Which of these 9 films with (001) faces has an ionisation energy of 5.2 eV, within 0.1 eV? We find out by calculating one candidate after another with PBE in CP2K 2026.2.

For every candidate, the band gap is available from earlier calculations. They are listed below.

```
candidate      crystal structure                    film  band gap (eV)
Al4GeO8(001)                C2/m                  22.8 Å          1.860
Hf2S3O(001)                 P2_1                   6.6 Å          1.599
Mg4ZnO5(001)                Immm                   7.5 Å          1.365
Si3Ge(001)                  P2/m        20.3 Å, H-capped          0.717
Al2Ge2O7(001)               C2/c                   4.6 Å          3.279
MgF2(001)                 rutile                   9.3 Å          6.145
MgHf2O5(001)                Cmcm                   5.2 Å          3.306
SiO2(001)                      –  8 Å, Si at the surface          2.398
HfGeO4(001)               I4_1/a                   5.2 Å          3.178
```

For films with (001) faces, earlier results point one way: a larger band gap mostly comes with a higher ionisation energy. The choice of candidate follows this.

The first run, for Al4GeO8(001), gives 6.8 eV.

The result is above the target, so we move to a smaller band gap. Si3Ge(001) has 0.717 eV and gives 4.4 eV.

A linear estimate puts the required band gap at about 1.098 eV. Among the remaining crystals Mg4ZnO5(001), at 1.365 eV, is nearest. Its result is 4.7 eV.

Too low. So next a crystal with a larger band gap: Hf2S3O(001), whose band gap is 1.599 eV. It gives 5.9 eV.

So this is where the search stops. Going by the results so far and the rule we used to pick candidates, the crystal we want should have a band gap between 1.365 eV and 1.599 eV. None of the untried candidates falls in that range. The closest we got was Mg4ZnO5(001)'s, at 4.7 eV.